We seek the biaxial strain in the (001) plane at which TaNbO5 (Pm) has a density of 5.87 g/cm³, to within 0.01 g/cm³, and we use r2SCAN in VASP to find it. The setting must come from the list 0, +0.8, +1.6 and +2.4 %, as these are the only values at which a run is possible.

We start the search at 0 %, which gives 6.07 g/cm³.

So far the value is too high. Given that stretching a crystal usually lowers its density, the search turns to +1.6 %, where the calculation yields 5.94 g/cm³.

The last two runs, joined by a straight line, point to roughly +2.46 %. We choose +2.4 %, the nearest available setting, and find 5.87 g/cm³.

The value falls within the tolerance, which concludes the search.